Finding the share of Si replaced by As that gives Si2Sn (I-4m2) a chosen lattice parameter a

For Si2Sn (I-4m2), the lattice parameter a depends on the share of Si replaced by As. The search seeks a lattice parameter a of 4.14 Å, within 0.01 Å. The calculations use GPAW with PBE. Calculations are available only at 0, 5, 12.5 and 25 %.

The search starts at 12.5 %. This gives 4.21 Å.

The value is too high. With only one run, the direction is unclear. A run at 0 % gives 4.14 Å.

This is close enough to the target. The search took two runs in all.